Using r2SCAN+rVV10 in VASP, we calculate the formation energy of 13 crystals that contain zirconium one by one until a value of -1.989 eV/atom, within 0.100 eV/atom, turns up.

Earlier calculations give the following values of mean nearest-neighbour distance for the candidates:

```
candidate   structure  mean nearest-neighbour distance (Å)
ZrTiO4          I-4m2                                 1.98
ZrHfN2          P-6m2                                 2.27
ZrHfO4          I-4m2                                 2.06
Zr3WTe7Se          Pm                                 2.79
Ce2ZrO6         P-3m1                                 2.25
Zr3TiO8         I-42m                                 1.98
ZrZnCu2       Heusler                                 2.66
ZrHfS4           P3m1                                 2.55
ZrPtSe4         P-3m1                                 2.60
ZrPCl            P3m1                                 2.58
ZrTiPb2O6      P4/mmm                                 2.14
SrCaZr2O6      P4/mmm                                 2.23
ZrSn2Se3S3         Cm                                 2.60
```

Among crystals that contain zirconium, a larger mean nearest-neighbour distance has mostly gone with a higher formation energy in earlier results, and this guides which candidate we try.

The calculation for ZrZnCu2, our first candidate, gives a formation energy of -0.248 eV/atom. The last value is too high. A smaller mean nearest-neighbour distance points to ZrHfN2, at 2.27 Å, which gives -2.041 eV/atom. This crystal meets the target, and the search ends after two runs.